Runs with PBEsol in VASP were carried out on HfC (rock salt) to find the biaxial strain in the (110) plane that gives a strain normal to the plane of 0.56 %, within 0.05 %. The runs are limited to -1, -0.5, +0.5 and +1 %, and no other settings can be calculated.

A first run was made at +1 %, giving -0.52 %. With the value so far being too low, the search is moved towards -0.5 %, because a crystal that is stretched in a plane usually gets thinner across it. This run gives 0.27 %. A straight line through the last two runs reaches the target at about -1.05 %. The nearest available setting, -1 %, was run next and gave 0.54 %. The tolerance is met, so the search is ended here.

All completed runs are given in the following table, listed in the order in which they were made.

| strain (%) | normal strain (%) |
|---|---|
| 1 | -0.52 |
| -0.5 | 0.27 |
| -1 | 0.54 |